# Search among crystals of space group P4mm that contain oxygen for a target density

Target: density of 6.664 g/cm³ (tolerance 0.100 g/cm³). Candidates: 14 crystals of space group P4mm that contain oxygen. Method: PBE, Quantum ESPRESSO, one candidate per run. The following table lists the known mean atomic mass of each candidate.

```
candidate	mean atomic mass (u)
RbKNb2O6	41
ScBiO3	60
CrWO6	41
SrYCuAgO5	48
NaSn2BiO6	57
NiBiO3	63
Ti2SnPbO6	52
LaY7H8O8	37
Mg2ZnHgO4	47
SrTi2PbO6	49
BaSr3Sc2Nb2O12	43
VBiO3	62
NaBiO2	66
BaCaTiNbO6	41
```

For crystals of space group P4mm that contain oxygen, earlier results indicate that the density is mostly higher where the mean atomic mass is higher. Candidates are selected accordingly.

First calculated: NiBiO3, with a density of 8.888 g/cm³. Above target. A candidate with a lower mean atomic mass is taken: SrYCuAgO5, mean atomic mass = 48 u, giving 5.740 g/cm³. Linear estimate from the last two results: mean atomic mass ≈ 52 u. Nearest remaining candidate: Ti2SnPbO6 (52 u), result 6.131 g/cm³. A straight line through the last two results puts the target at a mean atomic mass of about 57 u. Of the candidates left, NaSn2BiO6 comes nearest, at 57 u, and it gives 6.297 g/cm³. The value is too low. ScBiO3, whose mean atomic mass is higher at 60 u, is calculated next and gives 6.736 g/cm³. The result matches 6.664 g/cm³, so this crystal is the one sought. The search ends after five runs.